This section looks for one among 10 crystals that contain cadmium with a minimum direct gap of 1.895 eV, within 0.070 eV. Candidates are calculated one at a time with PBE in VASP 6.6.1. For each candidate, the known mean atomic mass is listed below.

| candidate | mean atomic mass (u) |
|---|---|
| MgCd4Se5 (R3m) | 87 |
| Mg6CdS7 (R-3m) | 34 |
| Mg3Zn2CdS6 (P3m1) | 42 |
| CdTiO3 (R-3) | 42 |
| Ti2CdGeO6 (R3) | 38 |
| Al4CdSnO8 (F-43m) | 33 |
| Cd5PbSe6 (P3m1) | 104 |
| MgCd3Te4 (Amm2) | 109 |
| BaCdSO (R3m) | 74 |
| SrCd2P2 (P-3m1) | 75 |

Among crystals that contain cadmium, the mean atomic mass and the minimum direct gap mostly move in opposite directions. So a higher mean atomic mass points to a smaller minimum direct gap. This guides the next choice. The first calculation is for Mg6CdS7. Its minimum direct gap is 2.380 eV. The value is too high. So the search moves to a higher mean atomic mass. The next candidate is Mg3Zn2CdS6 (42 u), which gives 1.911 eV. The value is close enough to 1.895 eV. This crystal is therefore the answer.